Looking through crystals of two elements for a wanted bulk modulus

Which of 15 crystals of two elements has a bulk modulus of 134.1 GPa, within 9.0 GPa? The bulk modulus is calculated with r2SCAN in the unnamed plane-wave code, one candidate at a time. The candidates and their volumes per atom, known from earlier runs:

```json
[
  {"candidate": "TaN", "structure": "P-62m", "volume per atom (Å³)": 11.36},
  {"candidate": "CdS", "structure": "rock salt", "volume per atom (Å³)": 20.27},
  {"candidate": "AlPd", "structure": "CsCl type", "volume per atom (Å³)": 14.21},
  {"candidate": "BaSr", "structure": "CsCl type", "volume per atom (Å³)": 60.79},
  {"candidate": "FeMo", "structure": "CsCl type", "volume per atom (Å³)": 13.74},
  {"candidate": "PdGe", "structure": "NiAs type", "volume per atom (Å³)": 16.84},
  {"candidate": "Al3Rh", "structure": "Cu3Au type", "volume per atom (Å³)": 14.21},
  {"candidate": "NiRu3", "structure": "P-6m2", "volume per atom (Å³)": 12.89},
  {"candidate": "Al3Ag", "structure": "P4/mmm", "volume per atom (Å³)": 16.25},
  {"candidate": "TcO3", "structure": "ReO3 type", "volume per atom (Å³)": 13.00},
  {"candidate": "SiSn", "structure": "C2/m", "volume per atom (Å³)": 26.96},
  {"candidate": "ZrTa", "structure": "Cmmm", "volume per atom (Å³)": 20.08},
  {"candidate": "AlAs", "structure": "rock salt", "volume per atom (Å³)": 18.17},
  {"candidate": "NiSi", "structure": "CsCl type", "volume per atom (Å³)": 10.97},
  {"candidate": "Al7Cd", "structure": "P4/mmm", "volume per atom (Å³)": 16.83}
]
```

For crystals of two elements, a larger volume per atom has mostly gone with a lower bulk modulus in earlier results. This guides the choice here. Run 1: TcO3, with a bulk modulus of 235.7 GPa. The value is too high, so the next pick has a larger volume per atom. SiSn, with 26.96 Å³, gives 63.8 GPa. The last two results, joined by a straight line, meet the target at a volume per atom of about 21.25 Å³. Of the remaining crystals, CdS (20.27 Å³) is closest. It gives 82.5 GPa. Since the last result is too low, tried FeMo (a smaller volume per atom, 13.74 Å³) and got 200.1 GPa. A straight line through the last two results puts the target at a volume per atom of about 17.40 Å³. Nearest of those left is PdGe, at 16.84 Å³, and it gives 135.6 GPa. PdGe gives 135.6 GPa, close enough to 134.1 GPa. Stopping here, five runs in all.